The question is which pressure gives TlAuPd2 (P4_2/mmc) a lattice parameter a of 6.670 Å, to within 0.005 Å. I answered it with MACE-MPA-0 calculations in MACE. Runs are only available at 0, 2, 4 and 6 GPa.

I started at 0 GPa and got 6.775 Å. The value is too high, and since pressure usually shortens the lattice parameters, the next run uses 4 GPa. It gives 6.700 Å. A straight line through the last two runs reaches the target at about 5.6 GPa. The nearest available setting is 6 GPa, which gives 6.671 Å. Close enough to 6.670 Å, so that ends the search after three runs.

The table lists every run from above in the order it was made.

\begin{tabular}{lr}
\hline
pressure (GPa) & a (Å) \\
\hline
0 & 6.775 \\
4 & 6.700 \\
6 & 6.671 \\
\hline
\end{tabular}